### Finding a wanted maximum zone-centre phonon frequency without LO shift among crystals of three elements

One candidate at a time, SevenNet-0 runs in SevenNet 0.13.0 look for a crystal among 14 crystals of three elements with a maximum zone-centre phonon frequency without LO shift of 473 cm⁻¹, within 20 cm⁻¹.

From earlier calculations, the candidates have the following mean nearest-neighbour distances:

```
candidate,structure,mean nearest-neighbour distance (Å)
NiPt3Si4,Cmc2_1,2.39
NiCu2Pt,P3m1,2.55
HfGeO4,I4_1/a,1.85
InCuO,Cmme,2.00
ZrWN,P3m1,2.22
In3As2P,Imm2,2.61
NbRuO4,Cmmm,2.02
K2AgF4,Cmmm,2.32
Al7As6P,R3m,2.46
HfNbFe4,F-43m,2.59
YTaO4,Cmmm,2.04
Al5InAs6,Pmm2,2.49
Ga6AsN5,P31m,2.02
TaNbCo4,F-43m,2.52
```

The choice is guided by earlier results for crystals of three elements: a larger mean nearest-neighbour distance has mostly come with a lower maximum zone-centre phonon frequency without LO shift. The search starts with HfGeO4, which gives 727 cm⁻¹. The result is too high. Next comes ZrWN, whose mean nearest-neighbour distance is larger (2.22 Å). It gives 480 cm⁻¹. This crystal fits the target, so the search stops here.